Using PBEsol in VASP, we vary the pressure for NaBr (rock salt) until its Grüneisen parameter comes to 1.395, within 0.010. Keep in mind that runs can be done only at 0, 2, 4 and 6 GPa.

We start at 0 GPa and obtain 1.661. An extreme setting was used first, and the result was too high. The remaining candidates all lie on one side of it. Next is 2 GPa, with a result of 1.515. A straight line through the two latest results hits the target at about 3.6 GPa. The closest setting is 4 GPa, with a result of 1.443. A linear estimate from the last two runs puts the target near 5.3 GPa. We run at 6 GPa, the closest setting available, and get 1.400. The result lies within the tolerance, and the search is done after four runs.

The following table gives each of these runs in turn, from first to last.

| pressure (GPa) | Grüneisen parameter at 300 K |
|---|---|
| 0 | 1.661 |
| 2 | 1.515 |
| 4 | 1.443 |
| 6 | 1.400 |